**Selecting a crystal with a set Young's modulus from crystals of space group C2/m**

Among 11 crystals of space group C2/m, the workflow seeks one with a Young's modulus within 3.0 GPa of 59.1 GPa, calculating the Young's modulus with MACE-MPA-0+D3(BJ) in MACE for one candidate at a time.

Each candidate's volume per atom, as obtained in earlier calculations, is given here.

| candidate | volume per atom (Å³) |
|---|---|
| HfTiSn2S8 | 21.9 |
| AlGaS3 | 18.8 |
| ZrHf4S10 | 21.7 |
| ZrHf4Se10 | 24.0 |
| Ti2Sn3S10 | 20.6 |
| Hf2PtS6 | 20.4 |
| K2LaLuTe4 | 35.3 |
| Na5Br2Cl3 | 23.4 |
| Zr2Hf3S10 | 21.7 |
| Ce3HfO8 | 12.7 |
| LaMg2TaO6 | 13.5 |

For crystals of space group C2/m, the Young's modulus is mostly lower where the volume per atom is larger, according to earlier results. The next candidate is chosen on this basis.

Ti2Sn3S10 comes first and gives 67.4 GPa. This is too high, so the next candidate has a larger volume per atom: ZrHf4S10, with 21.7 Å³. It gives 64.1 GPa. To lower the result, HfTiSn2S8 is tried, with a larger volume per atom of 21.9 Å³. It gives 74.8 GPa. Against the rule of thumb, HfTiSn2S8 moved the result away from the target. Volume per atom alone does not decide, and the search goes on. To lower the result, ZrHf4Se10 is tried, with a larger volume per atom of 24.0 Å³. It gives 59.3 GPa. This crystal is the one sought, and the search ends.